This section finds the biaxial strain in the (0001) plane giving GaIn5N6 (P3m1) a mean nearest-neighbour distance of 2.139 Å, within 0.003 Å, using PET-OMat-S calculations in UPET. Runs exist for -3, -1.5, 0, +1.5 and +3 % only. Other settings are not covered.

A first calculation at 0 % gives 2.126 Å. Value so far: too low. Physically, stretching a crystal usually moves its atoms apart. The search therefore moves to +1.5 %, with the result 2.141 Å. With 2.141 Å at +1.5 %, the target of 2.139 Å is met after two runs.